### The maximum zone-centre phonon frequency without LO shift across crystals of space group P3m1 and the search for a chosen value

Among 9 crystals of space group P3m1, the search is for a crystal with a maximum zone-centre phonon frequency without LO shift of 583.5 cm⁻¹, within 20.0 cm⁻¹, and the candidates are taken one by one and calculated with PET-OMAD-S using UPET 0.3.1. Already known for each candidate is the mean atomic mass, which the following table lists.

```
candidate   mean atomic mass (u)
HfTiMoN3                      61
Al5GaAs2N4                    34
Ga3In2AsN6                    50
AlWPC                         63
AlIn4BP6                      57
CaMg2BiAs                     75
Al2InN3                       35
CuAuSnBi                     147
YGaBN3                        35
```

Earlier results for crystals of space group P3m1 show that those with a higher mean atomic mass mostly have a lower maximum zone-centre phonon frequency without LO shift, and this trend guides the choice of candidates. The first candidate is CaMg2BiAs, and its maximum zone-centre phonon frequency without LO shift is calculated to be 252.7 cm⁻¹. Because the value is below the target, Al2InN3 is tried next, since its mean atomic mass of 35 u is lower. It returns 774.9 cm⁻¹. From a straight line through the last two results, the target should correspond to a mean atomic mass of roughly 50 u, and the nearest remaining candidate, Ga3In2AsN6 with 50 u, gives 688.1 cm⁻¹. The last two results, joined by a straight line, point to a mean atomic mass of about 68 u. The search therefore continues with AlWPC, whose mean atomic mass of 63 u is the closest among those left, and obtains 583.3 cm⁻¹. This is accordingly the crystal that the search set out to find.